Search for the pressure that gives AlH3 (R-3c) a target phonon-limited electron mobility at 300 K

Sought: the pressure at which the phonon-limited electron mobility at 300 K of AlH3 (R-3c) reaches 433.94 cm²/(V s), within 10.00 cm²/(V s). This is answered by calculations with PBEsol in Quantum ESPRESSO. The mobility also draws on other calculations: HSE06 bands from VASP, and GGA electron–phonon couplings from Quantum ESPRESSO. The available settings are limited to 0, 5, 10, 15 and 20 GPa.

The search begins at 0 GPa, which gives 659.58 cm²/(V s).

An extreme setting was used first and produced a result above the target. Only one side of the range is left to search. 10 GPa gave 436.53 cm²/(V s).

This is close enough to the target. The search was completed in two runs.